The search covers 8 crystals that contain vanadium, of which one with a minimum direct gap of 2.18 eV, to within 0.09 eV, is required. Each candidate is calculated individually with r2SCAN in VASP. The geometries were not optimised in this step, having previously been relaxed with LDA.

The table below gives the mean atomic mass of every candidate, which is known in advance.

<table>
<tr><th>candidate</th><th>structure</th><th>mean atomic mass (u)</th></tr>
<tr><td>Ta3VO10</td><td>Pm</td><td>54</td></tr>
<tr><td>V2ZnCdO7</td><td>C2</td><td>36</td></tr>
<tr><td>V2O5</td><td>Pmmn</td><td>26</td></tr>
<tr><td>MgV2CdO7</td><td>C2</td><td>32</td></tr>
<tr><td>V2CdHgO7</td><td>C2</td><td>48</td></tr>
<tr><td>Cs4VTlP4</td><td>I222</td><td>91</td></tr>
<tr><td>Cs4VGaP4</td><td>I222</td><td>78</td></tr>
<tr><td>BaTiV2O8</td><td>I-4m2</td><td>35</td></tr>
</table>

In earlier results for crystals that contain vanadium, the mean atomic mass and the minimum direct gap mostly move in opposite directions, those with a higher mean atomic mass having a smaller minimum direct gap. This serves as a guide to the choice. The first candidate is BaTiV2O8, for which the minimum direct gap comes out as 1.82 eV. The result lies below the target. A candidate with a lower mean atomic mass is therefore selected, namely V2O5, at 26 u, and its calculation yields 2.18 eV. This crystal is therefore the one sought, and the search ends.